# Looking among crystals that contain hydrogen for a set band gap

One at a time, 15 crystals that contain hydrogen are calculated with r2SCAN+D3(BJ) in GPAW 26.7.0 until one has a band gap of 6.169 eV, within 0.200 eV.

The mean atomic mass of each candidate is already known and is listed below.

```
candidate  structure  mean atomic mass (u)
HBr             I4mm                    40
CsMgBiH6        P3m1                    41
ZnCdB4H16       Cmm2                    11
H6C6Br3N      P2_1/m                    21
Mg3H4O5        P-3m1                    13
H5C7            P2_1                     7
Au5HCl4       I4/mmm                   113
ScHO2         Cmc2_1                    19
HBr         P6_3/mmc                    40
AuBiH4          Cmmm                    68
K2CaH2Br2     P4/mmm                    40
RbH        rock salt                    43
HS          P4_12_12                    17
H2O           Cmc2_1                     6
H2Se          P4_2nm                    27
```

In earlier results for crystals that contain hydrogen, the band gap was mostly smaller where the mean atomic mass was higher. This rule, limited to crystals that contain hydrogen, informs the selection.

The search starts with Au5HCl4, whose band gap comes out at 0.241 eV.

The result falls short. Choosing a lower mean atomic mass leads to HS (17 u), which gives 3.841 eV.

Too low. The next candidate should have a lower mean atomic mass, so H2O (6 u) is tried. It gives 6.192 eV.

This is the crystal that was looked for, so the search ends here.